It was to be determined which of 11 crystals that contain tellurium has a Young's modulus of 50 GPa within 1 GPa. Candidates were calculated one after the other using the unnamed code at the r2SCAN+D3(BJ) level.

From earlier calculations, the following values of volume per atom are available for the candidates.

| candidate | volume per atom (Å³) |
|---|---|
| Bi2TeSe2 (Cm) | 31.4 |
| SnTeS (P4_2mc) | 31.0 |
| Ga2TeSe (R3m) | 27.4 |
| In2TeSe (R3m) | 32.6 |
| ZrTeSe (P-3m1) | 28.1 |
| Ga4TeSeS2 (P3m1) | 24.4 |
| Al4TeSeS2 (P3m1) | 24.7 |
| Sn2Te3S (Fmm2) | 34.2 |
| W4TeS7 (P3m1) | 18.8 |
| AsTeS2 (P1) | 29.4 |
| Ti3Te4S2 (P1) | 25.2 |

For crystals that contain tellurium, it was found earlier that the Young's modulus is mostly lower where the volume per atom is larger. This trend is used in selecting candidates. The first candidate was Bi2TeSe2, for which a Young's modulus of 41 GPa was obtained. The value falls short of the target. Accordingly, SnTeS, whose volume per atom is smaller at 31.0 Å³, was calculated next and yielded 27 GPa. The result for SnTeS moved away from the target, contrary to the rule of thumb. The volume per atom is therefore not the only factor, and the search was continued. A result below the target was obtained, so Ga2TeSe was selected, having a smaller volume per atom of 27.4 Å³. The calculation gave 45 GPa. A linear estimate from the last two results indicated a volume per atom of about 26.4 Å³. The nearest remaining candidate, Ti3Te4S2 (25.2 Å³), yielded 42 GPa. Against expectation, the value for Ti3Te4S2 lies further from the target. Evidently the volume per atom does not determine the outcome alone. The search was continued. Since the last result was too low, a candidate with a smaller volume per atom was taken. For Ga4TeSeS2 (24.4 Å³), 50 GPa was obtained. This crystal meets the tolerance and is recorded as the result of the search, which required five runs.